## Finding the thickness of a hydrogen-capped film with (001) faces at which Si (diamond) reaches a target band gap

To find the thickness of a hydrogen-capped film with (001) faces that brings the band gap of Si (diamond) to 1.856 eV (tolerance 0.050 eV), we ran a series of HSE06@PBE calculations in GPAW 26.7.0. All calculations were performed on structures relaxed beforehand with PBE. Within this study, runs can be made at 5.5, 8.2, 10.9 and 13.7 Å and at no other setting.

Starting from 13.7 Å, we obtain 1.654 eV.

10.9 Å was tried next, because the first run, made at the end of the range of settings, gave a value that was too low and left candidates on one side only. It gave 1.837 eV.

Since this result is within the tolerance, no further runs were needed. In total, the search took two runs.